This section looks for the strain along [010] under uniaxial stress that gives Al2GaInSb3As (Pm) a uniaxial stress of -0.828 GPa, allowing a tolerance of 0.100 GPa. The calculations were carried out with MACE-MPA-0 in MACE 0.3.16. In practice, runs were possible at the following settings and no others: -2, -1, +1 and +2 %.

A first run was made at +2 %, and the result is 1.161 GPa.
It is known that more stretching needs more tensile stress. As the result up to this point was too high, this pointed towards +1 %, which gave 0.586 GPa.
A straight line through the last two runs reaches the target at about -1.5 %. The nearest available setting is -1 %, which gives -0.601 GPa.
The last step went the right way but not far enough, so the next run was further on, at -2 %. It gives -1.211 GPa.
Although -0.828 GPa falls between the results for the adjacent settings -2 % and -1 %, neither result is within the tolerance, so no suitable setting was found. The best available is -1 %, which gives -0.601 GPa. A linear estimate between the two places the target at about -1.4 %.